**The biaxial strain in the (100) plane at which Nb3W (P4/mmm) attains a prescribed density**

The aim is to determine the biaxial strain in the (100) plane at which the density of Nb3W (P4/mmm) reaches 11.38 g/cm³ to within 0.01 g/cm³. The question is addressed through calculations with PBEsol in the unnamed code. Runs were possible at -0.8, 0, +0.8 and +1.6 % only, and the discussion below is confined to these settings.

As a starting point, the calculation at +0.8 % gives 11.28 g/cm³.

At 0 %, the calculation gives 11.34 g/cm³. This setting was selected because the preceding value was too low and because stretching a crystal usually lowers its density.

A linear estimate based on the last two runs places the target near -0.53 %. The closest setting that can be used is -0.8 %, and there the result is 11.39 g/cm³.

As this value is within the tolerance of the target, the search is concluded, having required three runs in total.